For Al2GaN3 (P3m1), we seek the biaxial strain in the (0001) plane at which the band gap comes to 2.955 eV within 0.010 eV, using LDA calculations in FLEUR MaX-R8.1. All structures were first relaxed with PBEsol and then used for these calculations. Calculations are available only at -3, -2, -1 and 0 %, so the answer must be chosen from these settings.

The first run, at -3 %, gives 2.772 eV. The opening run, at the outermost setting, returned a value that is too low. The remaining candidates all lie on one side of it, so -2 % follows, with a result of 2.870 eV.

A straight line through the two latest results gives about -1.1 % for the target. The nearest available setting, -1 %, yields 2.951 eV. This meets the target of 2.955 eV within the tolerance, and no further runs are needed.